Which of 12 crystals that contain cadmium has a Young's modulus of 70 GPa, within 3 GPa? The Young's modulus is calculated with SevenNet-0 in SevenNet 0.13.0, one candidate at a time. For each candidate, the mean nearest-neighbour distance is known from earlier work. The table collects these results.

<table>
<tr><th>candidate</th><th>mean nearest-neighbour distance (Å)</th></tr>
<tr><td>CaCdH2Cl2O2 (P3m1)</td><td>1.770</td></tr>
<tr><td>ZnCd2CuO4 (Pm)</td><td>2.040</td></tr>
<tr><td>Mg3Cd5O8 (Pm)</td><td>2.093</td></tr>
<tr><td>CdSnS3 (R32)</td><td>2.584</td></tr>
<tr><td>MgIn2Cd2SiO8 (Cm)</td><td>1.977</td></tr>
<tr><td>ZnCdO2 (P-4m2)</td><td>2.072</td></tr>
<tr><td>Ca2ZnCdO4 (P4/mmm)</td><td>2.342</td></tr>
<tr><td>KLaCd2O4 (P4/mmm)</td><td>2.354</td></tr>
<tr><td>MgCdTe2 (P-4m2)</td><td>2.833</td></tr>
<tr><td>Ba3InCdSb4 (Cm)</td><td>3.159</td></tr>
<tr><td>Cd2PbTe2Se (Imm2)</td><td>2.838</td></tr>
<tr><td>MgZnCd2O4 (R3m)</td><td>2.052</td></tr>
</table>

For crystals that contain cadmium, a larger mean nearest-neighbour distance mostly goes with a lower Young's modulus. The search uses this trend to pick candidates. First comes MgIn2Cd2SiO8. Its result is 103 GPa. This lies above the target. We therefore try Ca2ZnCdO4, whose mean nearest-neighbour distance is larger, at 2.342 Å. Its result is 148 GPa. For Ca2ZnCdO4, the value moved away from the target, contrary to the rule of thumb. The mean nearest-neighbour distance alone does not decide the result. We continue. Since the result is too high, Cd2PbTe2Se comes next. Its mean nearest-neighbour distance of 2.838 Å is larger. The calculation gives 18 GPa. From the last two results, a linear estimate gives a mean nearest-neighbour distance of about 2.640 Å. Among the remaining crystals, CdSnS3 is nearest, at 2.584 Å. The calculation gives 40 GPa. By a straight line through the last two results, the target needs a mean nearest-neighbour distance of about 2.238 Å. We pick KLaCd2O4, whose mean nearest-neighbour distance of 2.354 Å is closest. It gives 69 GPa. This meets the target of 70 GPa, so the search ends here.